# Selecting from crystals with the zinc-blende structure by Young's modulus

Among 12 crystals with the zinc-blende structure, we look for a Young's modulus of 98 GPa, give or take 4 GPa. The candidates are calculated one after another using MACE-MPA-0 in MACE. From earlier calculations we already know the mean nearest-neighbour distance of each candidate:

```json
[
  {"candidate": "CdTe", "mean nearest-neighbour distance (Å)": 2.881},
  {"candidate": "SiSn", "mean nearest-neighbour distance (Å)": 2.607},
  {"candidate": "CuCl", "mean nearest-neighbour distance (Å)": 2.352},
  {"candidate": "GePb", "mean nearest-neighbour distance (Å)": 2.754},
  {"candidate": "MgTe", "mean nearest-neighbour distance (Å)": 2.810},
  {"candidate": "MoC", "mean nearest-neighbour distance (Å)": 2.020},
  {"candidate": "TaC", "mean nearest-neighbour distance (Å)": 2.078},
  {"candidate": "MgSe", "mean nearest-neighbour distance (Å)": 2.601},
  {"candidate": "MgS", "mean nearest-neighbour distance (Å)": 2.471},
  {"candidate": "MgO", "mean nearest-neighbour distance (Å)": 1.993},
  {"candidate": "TiC", "mean nearest-neighbour distance (Å)": 2.040},
  {"candidate": "InP", "mean nearest-neighbour distance (Å)": 2.589}
]
```

We let earlier results for crystals with the zinc-blende structure guide the choice. In those, the ones with a larger mean nearest-neighbour distance mostly have a lower Young's modulus.

First up is CdTe. Its Young's modulus is 32 GPa.

Since the result is below the target, we pick a crystal with a smaller mean nearest-neighbour distance, namely MgS (2.471 Å). It gives 52 GPa.

We need to go up, so we try a smaller mean nearest-neighbour distance: TaC at 2.078 Å, which gives 98 GPa.

This is close enough, so the search ends with this crystal after three runs.